At which biaxial strain in the (110) plane does the volume per atom of BaSrTi2O6 (P4/mmm) come to 12.596 Å³? The answer is found by calculations with rigid-ion Morse in LAMMPS. A deviation of up to 0.020 Å³ is accepted. Calculations are restricted to the settings 0, +1.2, +2.4 and +3.6 %.

A first calculation is made at 0 %. It returns 12.449 Å³. The value so far is too low. Since stretching a crystal usually gives it more volume, the next setting is taken from the side this points to. That setting is +1.2 %. It gives 12.589 Å³. The result is close enough to the target. The search finishes after two runs.